The aim of this experiment is to find the pressure at which NbBiO4 (I-4m2) has a mean nearest-neighbour distance of 2.0148 Å, with a tolerance of 0.0030 Å. The runs use PBE in Quantum ESPRESSO. We can perform runs at 0, 5, 10, 15 and 20 GPa, but at no other settings.

At 0 GPa, the starting point, the calculation gives 2.0517 Å.
Because pressure usually brings the atoms closer together, a result that is too high tells us which side to search next. The protocol takes 5 GPa and obtains 2.0324 Å.
A straight line through the last two runs reaches the target at about 9.6 GPa. The nearest available setting is 10 GPa, which gives 2.0160 Å.
With this the target of 2.0148 Å is met within the tolerance, and the search is complete.